# Setting the volume per atom of AuSn (NiAs type) by adjusting the pressure

The aim is to find the pressure giving AuSn (NiAs type) a volume per atom of 21.681 Å³, accurate to 0.040 Å³. Each run is a PBEsol calculation in VASP. The set of possible runs is fixed: 0, 1, 2 and 4 GPa.

The first run, at 2 GPa, gives 22.082 Å³. The value so far is too high. Since pressure lowers the volume per atom, the next run moves to 4 GPa, which gives 21.672 Å³. With 21.672 Å³ at 4 GPa, the target of 21.681 Å³ is met, after two runs in total. Between the runs, the value would be exactly 21.681 Å³ at about 3.96 GPa, by interpolation.